The question addressed here is at which shear strain between [0001] and [11-20] the band gap of BeO (wurtzite) comes to 7.374 eV, allowing a deviation of 0.005 eV. Calculations with PBE, run in SIESTA 5.4.2, are used to answer it. Because runs are possible only at 0, +1.12, +2.25 and +3.38 %, any setting outside this list lies beyond what the data set can address.

Starting at 0 %, the value obtained is 7.434 eV. The search began at one end of the settings, where the result turned out too high. Only one direction was left open after that, and the following run, at +2.25 %, gave 7.371 eV. This is within the tolerance of the target, so the search ended here after two runs. Between the runs, exactly 7.374 eV would correspond to about +2.14 %, as estimated by interpolation.